Target minimum direct gap for ScInN2 (P-4m2): scan of strain along [001] under uniaxial stress

Sought: the strain along [001] under uniaxial stress at which ScInN2 (P-4m2) has a minimum direct gap of 1.959 eV, within 0.005 eV. Calculations with WC in Elk. Geometries come from a relaxation with PBEsol. Calculations can be run at -1.2, 0, +1.2 and +2.4 % and at no other settings.

First run at 0 % gives 1.928 eV. Too low. One run does not show which way to go, so a second run at +2.4 %: 1.860 eV. A straight line through the last two results points to about -1.1 %. The nearest setting, -1.2 %, gives 1.956 eV. The search is complete after three runs, as this result lies within tolerance.